The target was a volume per atom of 25.03 Å³ for Al8Te2Se3S3 (Cm), with a tolerance of 0.04 Å³, and the setting to find was the biaxial strain in the (100) plane. All runs used r2SCAN+D3(BJ) in VASP. Runs were possible at -2.25, -1.5, -0.75 and 0 % and at no other settings.

At 0 %, the first result was 25.29 Å³. With the result too high, I used the fact that stretching a crystal usually gives it more volume to pick the side of the next step. -1.5 % gave 24.77 Å³. Drawing a straight line through the last two results put the target at roughly -0.75 %, so I ran the closest available setting, -0.75 %. It gave 25.04 Å³. The result was within the tolerance, which ended the search after three runs.